## Finding a crystal with a chosen mean nearest-neighbour distance among crystals that contain tin

Among 12 crystals that contain tin, one with a mean nearest-neighbour distance of 1.7266 Å is wanted, to within 0.0400 Å. The mean nearest-neighbour distance is obtained for each candidate in turn with PBE, using the unnamed code.

The mean atomic mass of each candidate is already known and is listed below.

```
candidate            mean atomic mass (u)
Ba3Nb2SnO9 (Cmmm)                   57.37
SnS2 (Pbcn)                         60.94
Zr4Ni3PdSn4 (P-43m)                 93.52
ZnSn2Te2Se (P3m1)                  106.16
ZrSn3O8 (I-42m)                     47.95
SiGe3Sn2 (P3m1)                     80.57
GeSnTe2 (R-3m)                     111.63
AgPtSn2 (P-3m1)                    135.09
Ti5SnP6 (C2/m)                      45.32
NiCu5Sn2 (Pmm2)                     76.73
SnSiO4 (P-3m1)                      35.13
TiSnP2N6 (Imm2)                     31.26
```

In earlier results for crystals that contain tin, a larger mean nearest-neighbour distance was mostly found where the mean atomic mass was higher. This relation, limited to crystals that contain tin, is used to select candidates.

Beginning with AgPtSn2, the result is 2.7864 Å.

The result is above the target, which points to a crystal with a lower mean atomic mass. Ba3Nb2SnO9, whose mean atomic mass is 57.37 u, gives 2.2361 Å.

Since the result exceeds the target, TiSnP2N6 is chosen next for its lower mean atomic mass of 31.26 u. Its value is 1.7241 Å.

The crystal sought has therefore been found, after three runs.